This search covers 12 crystals that contain scandium. The goal is a formation energy of -2.8946 eV/atom within 0.1000 eV/atom, and we calculate candidates one at a time using LDA in SIESTA.

The table below lists the mean nearest-neighbour distance for each candidate, taken from earlier calculations.

```
candidate,structure,mean nearest-neighbour distance (Å)
Sc2Sn2O7,C2/m,1.97
ScGe3BiTe6,R3m,2.86
Sc4Ge2Te5Se3,R3m,2.74
MgScS2I,I-4m2,2.53
Sc2GaInS6,P-6m2,2.47
Sc2Ge2O7,C2/m,1.81
ScInO3,R3c,2.06
ScVAl2Sb2,F222,2.75
ScAlAg2,Heusler,2.79
ScInN2,R-3m,2.25
Sc2SnTe4,R-3m,2.91
Y2ScAl5N8,P1,2.04
```

In earlier results for crystals that contain scandium, the ones whose mean nearest-neighbour distance is larger mostly have a formation energy that is higher, so the mean nearest-neighbour distance is a useful guide here.

1. The search begins with Y2ScAl5N8. Its formation energy is -1.8266 eV/atom.
2. The value lies above the target, and Sc2Ge2O7, whose mean nearest-neighbour distance of 1.81 Å is smaller, is tried next. The result is -2.8407 eV/atom.

This is the crystal we were looking for, so the search stops here.